**A search over crystals that contain cadmium for a given longitudinal speed of sound**

The question here is which of 8 crystals that contain cadmium has a longitudinal speed of sound of 5.774 km/s, within 0.100 km/s. The longitudinal speed of sound is calculated with SevenNet-0 in SevenNet 0.13.0, one candidate at a time.

For every candidate the mean atomic mass is already available, as shown in the following table.

```
candidate	structure	mean atomic mass (u)
Cd2Pb3Te2Se3	C2/m	133.9
CaMg2CdO4	Cm	33.1
Cd6TeSeS4	P3m1	84.1
CdSn2Pb3Te6	Cmmm	144.8
AlGaCdSe4	I-4	75.0
MgCd2NiO4	P3m1	46.5
MgCdB4C4	P2/m	22.8
MgCdSi2As4	I-4	61.6
```

In earlier results for crystals that contain cadmium, the ones with a higher mean atomic mass were mostly the ones whose longitudinal speed of sound was lower, and that guided the order of the search. The first calculation, for MgCd2NiO4, gave 4.766 km/s. Too low, so the search moved to a lower mean atomic mass. The next candidate, MgCdB4C4 with 22.8 u, gave 7.657 km/s. From the two latest results, a straight line suggests a mean atomic mass of roughly 38.2 u. Among the remaining candidates, CaMg2CdO4 is closest with 33.1 u. Its result was 5.741 km/s. That matches the target of 5.774 km/s within the tolerance, so this is the crystal I was looking for. It took three runs to find it.